We searched 12 crystals of three elements for one with an effective hole mass of 1.17 mₑ, within 0.04 mₑ. Each candidate was calculated in turn with PBE in GPAW 26.7.0. The candidates and their minimum direct gap, taken from earlier calculations, are given below.

| candidate | structure | minimum direct gap (eV) |
|---|---|---|
| Al2TlP3 | I-4m2 | 1.1 |
| Si2Ge3C5 | Cm | 1.1 |
| Li2CN2 | I4/mmm | 3.7 |
| Ca3Br4F2 | I4/mmm | 4.1 |
| Al4As3P | P3m1 | 1.7 |
| Mg6TeS5 | P3m1 | 1.3 |
| Ti5SnN8 | R-3m | 0.9 |
| Sr2CaO3 | P-3m1 | 3.6 |
| BaCu2Se2 | I4/mmm | 0.4 |
| Mg3Cd5Te8 | Amm2 | 1.2 |
| RbInTe2 | I4/mcm | 1.4 |
| MgZnSe2 | Cmmm | 1.8 |

We guided the choice by a trend seen in earlier results for crystals of three elements. Those with a larger minimum direct gap mostly show a larger effective hole mass.

For BaCu2Se2, the first candidate, the effective hole mass is 0.29 mₑ.

To raise the result, we chose MgZnSe2, whose minimum direct gap is larger (1.8 eV). This gives 0.61 mₑ.

The result falls short of the target. Sr2CaO3, with its larger minimum direct gap of 3.6 eV, gives 0.87 mₑ.

The value is too low. The next candidate, Ca3Br4F2, has a larger minimum direct gap of 4.1 eV and gives 2.03 mₑ.

The linear estimate for the minimum direct gap is 3.7 eV. Among those left, Li2CN2 is closest, at 3.7 eV. Its value is 1.15 mₑ.

It is therefore the crystal we were looking for. The search took five runs.